Using VASP 6.6.1 with PBE, I determine at which pressure the mean nearest-neighbour distance of YNbO4 (Cmmm) is 2.0131 Å, to within 0.0010 Å. I can run the calculations only at the following settings: 0, 2.5, 5 and 7.5 GPa.

My first calculation is at 0 GPa, with a result of 2.0339 Å.

The result so far is too high. Since pressure usually brings the atoms closer together, I move to 5 GPa, which gives 2.0197 Å.

The linear estimate from the last two runs is about 7.3 GPa. The closest setting is 7.5 GPa. It gives 2.0132 Å.

This is close enough to 2.0131 Å, so no further run is needed.